## Finding a crystal with a given band gap among crystals that contain gallium

Using ABINIT with AM05, we calculate the band gap of 10 crystals that contain gallium one at a time, until one reaches 0.321 eV within 0.050 eV. Geometries were relaxed with r2SCAN before the runs reported here. The table below lists the mean atomic mass of each candidate, which is already known.

| candidate | structure | mean atomic mass (u) |
|---|---|---|
| Sc6GaInN8 | C2 | 35.4 |
| Al2Ga3InP6 | P3m1 | 47.0 |
| AlGaAsP | R3m | 50.7 |
| Sc3Al2GaN6 | Cm | 28.5 |
| Ga2InCuO4 | P-6m2 | 47.7 |
| Sc3GaN4 | C2/c | 32.6 |
| Al2Ga3As5 | I-4m2 | 63.8 |
| Al2Ga3InAs6 | P3m1 | 69.0 |
| Al2Ga3InSb6 | P3m1 | 92.4 |
| GaAgTe2 | I-42d | 108.2 |

Earlier results for crystals that contain gallium show that those with a higher mean atomic mass mostly have a smaller band gap. This guides the choice of candidates.

1. A first run on AlGaAsP yields 1.207 eV.
2. Above target, so we choose a higher mean atomic mass. Al2Ga3InSb6 (92.4 u) gives 0.000 eV.
3. With the result too low, we turn to Al2Ga3InAs6, which has a lower mean atomic mass (69.0 u). Result: 0.318 eV.

Here the search ends, since this is the crystal that was looked for.